Sr2ZrNbO6 (P4/mmm): pressure for a specified density

Goal: a density of 5.409 g/cm³ for Sr2ZrNbO6 (P4/mmm), within 0.010 g/cm³, set by pressure. All runs are PBE calculations in Quantum ESPRESSO. Calculations can be set up at 0, 2, 4 and 8 GPa and at no other settings.

The search begins at 8 GPa, with a result of 5.660 g/cm³. The value is too high. Since pressure raises the density, the next run uses 2 GPa, which gives 5.478 g/cm³. A straight line through the last two runs reaches the target near -0.3 GPa. The nearest available setting, 0 GPa, gives 5.411 g/cm³. The target is met within the tolerance, which ends the search.

All runs are collected in the following table in the order of execution.

| pressure (GPa) | density (g/cm³) |
|---|---|
| 8 | 5.660 |
| 2 | 5.478 |
| 0 | 5.411 |